This section determines the strain along [1-100] under uniaxial stress at which AlGa6As7 (R3m) attains a transverse strain of 0.53 %, within 0.08 %, using PET-OMAD-S calculations carried out in UPET. Calculations are available at -3, -1.5, +1.5 and +3 % and at no other settings.

The search opens with a run at −1.5 %, which gives 0.37 %. The value so far is too low. Since a crystal that is stretched in one direction usually shrinks across it, the next setting is −3 %, which gives 0.77 %. For the target of 0.53 %, the search ends without a match. The adjacent settings −3 % and −1.5 % fall on either side of it, neither within the tolerance. Closest is −1.5 %, at 0.37 %, and a straight line between the two results meets the target near −2.1 %.